We calculate the pressure of BN (P6_3/mmc) with PBEsol in the unnamed plane-wave code at several values of the isotropic strain, and stop when it reaches 21 GPa within 1 GPa. We restrict the search to -3, -2.4, -1.8, -1.2 and -0.6 %, since the setup allows runs at these settings only.

Our first run uses -3 % and returns 28 GPa. The current value is too high, and compressing the lattice raises the pressure. The next run therefore uses -2.4 % and returns 21 GPa. The result matches 21 GPa within the tolerance, and the search stops after two runs.